The share of Ge replaced by Si at which PdPtGe (Pm) reaches a target lattice parameter a

At which share of Ge replaced by Si does the lattice parameter a of PdPtGe (Pm) come to 6.623 Å, within 0.010 Å? Calculations with PET-OMat-S in UPET are used to answer this. Calculations are available only at the following settings: 0, 33.3, 66.7 and 100 %.

The first setting tried is 33.3 %, and the value there is 6.534 Å. This is too low, and one run does not show which way to move, so a second run is made at 66.7 %. It gives 6.519 Å.

The change was in the wrong direction. Going to the other side, to 0 %, gives 6.626 Å. The result agrees with the target of 6.623 Å within the tolerance, so the search stops here.